**Search over pressure for a set mean nearest-neighbour distance of FeCoNi2 (F-43m)**

The question is which pressure brings the mean nearest-neighbour distance of FeCoNi2 (F-43m) to 2.417 Å, within 0.002 Å. Calculations with EAM in LAMMPS 22 Jul 2025 answer it. Runs are possible only at 0, 3, 6 and 9 GPa.

The first run, at 0 GPa, gives 2.449 Å.

The value so far is too high. It is known that pressure usually brings the atoms closer together. This points to 3 GPa. The run there gave 2.432 Å.

A straight line through the last two results points to roughly 5.6 GPa. The next run uses 6 GPa, the nearest setting. It yields 2.416 Å.

This meets the target of 2.417 Å within the tolerance. The search stops after three runs.